To find a crystal among 11 crystals of three elements whose effective hole mass equals 1.05 mₑ within 0.08 mₑ, we calculated the effective hole mass candidate by candidate using GLLB-SC in GPAW. All calculations were performed on structures that had previously been relaxed with PBE+D3(BJ). Earlier calculations provide the band gap for each candidate, and these values are collected in the following table.

| candidate | structure | band gap (eV) |
|---|---|---|
| BiSeCl | Pnma | 2.959 |
| Ti2CO2 | I-4m2 | 1.941 |
| Al8Se5S3 | Pm | 2.215 |
| AlAuCl4 | C2/m | 2.942 |
| Hf3SnS8 | P-3m1 | 1.839 |
| CdHgBr4 | C2/m | 3.230 |
| PbBi4Te7 | P-3m1 | 0.704 |
| ZrHfS4 | P2/m | 1.665 |
| ZrSnS4 | P3m1 | 1.918 |
| HfSn4S10 | P-3m1 | 2.103 |
| Sn4SeS7 | P3m1 | 2.111 |

The choice of candidates was guided by earlier results for crystals of three elements, in which a larger band gap mostly goes together with a larger effective hole mass.

The search started with Hf3SnS8, whose effective hole mass comes out as 0.81 mₑ. This is below the target, so we turned to a crystal with a larger band gap, namely HfSn4S10 (2.103 eV), which gives 1.23 mₑ. Going by a linear estimate through the last two results, the target lies at a band gap near 1.990 eV. Among the remaining crystals, Ti2CO2 is closest with 1.941 eV, and it gives 2.51 mₑ. The result for Ti2CO2 did not follow the expected trend and moved away from the target, a reminder that the band gap is not all that matters. The search went on from there. As the value lies above the target, the search continued with ZrSnS4, which has a smaller band gap of 1.918 eV and gives 1.01 mₑ. Its value matches the target of 1.05 mₑ within the tolerance, so this is the crystal that was sought.